I want to know at which biaxial strain in the (001) plane the density of Ba2MgWO6 (Fm-3m) comes to 7.22 g/cm³, within 0.01 g/cm³. To find out, I run PBEsol calculations in VASP. I can only run the calculation at the following settings: -1.6, -0.8, 0, +0.8 and +1.6 %.

A run at 0 % comes first, and it yields 7.31 g/cm³. My result is too high at this point. Since stretching a crystal usually lowers its density, the next setting should be +1.6 %. It gives 7.17 g/cm³.

A straight line through the last two runs reaches the target at about +1.03 %. The nearest setting available is +0.8 %, which gives 7.24 g/cm³. I have to stop here without a setting that works. The target, 7.22 g/cm³, falls between the results for +0.8 % and +1.6 %, and these are adjacent settings. The nearer result belongs to +0.8 % (7.24 g/cm³). Linear interpolation gives about +1.03 % for the target.